The aim was to find the pressure for which the lattice parameter a of Hg2PbP2 (P-4m2) equals 3.80 Å to within 0.01 Å. To this end, PET-MAD-S 1.6 calculations were run with UPET 0.3.1. Only the settings 0, 1.5, 3 and 6 GPa can be used for the runs.

At 0 GPa, a value of 3.86 Å was obtained in the first run.

A value that is too high has been obtained up to this point. Since pressure usually shortens the lattice parameters, the setting 1.5 GPa is selected next, and the result is 3.83 Å.

A linear estimate from the two most recent runs gives about 3.0 GPa. Since 3 GPa is the nearest available setting, it was used. The result was 3.81 Å.

The target of 3.80 Å is thus met within the tolerance, and the search is ended after three runs.

All runs described above are listed in the table below in the order in which they were performed.

| pressure (GPa) | a (Å) |
|---|---|
| 0 | 3.86 |
| 1.5 | 3.83 |
| 3 | 3.81 |